### Finding the volume per atom that gives AlCu (CsCl type) a chosen pressure

Which volume per atom gives AlCu (CsCl type) a pressure of 4.3 GPa? The tolerance is 0.1 GPa. Runs with PBEsol in the unnamed code settle this. Each run must use one of the settings 11.365, 11.85, 12.126, 12.14, 12.389, 12.502, 12.527, 12.813, 12.915, 13.245, 13.302, 13.69, 13.972, 14.005, 14.062, 14.067, 14.206, 14.353, 14.4, 15.082, 15.308 and 15.501 Å³.

At 15.308 Å³ the result is -14.5 GPa. The value so far is too low. It is known that a smaller volume means a higher pressure. The next setting is chosen on the side this points to. That setting is 13.245 Å³. It gives -3.0 GPa.

A straight line through the last two runs reaches the target at about 11.935 Å³. The nearest available setting is 11.85 Å³. It gives 13.6 GPa. A linear estimate from the last two runs puts the target near 12.632 Å³. The run is made at 12.527 Å³, the closest setting. The result is 4.2 GPa. This is close enough to the target. No further runs are needed.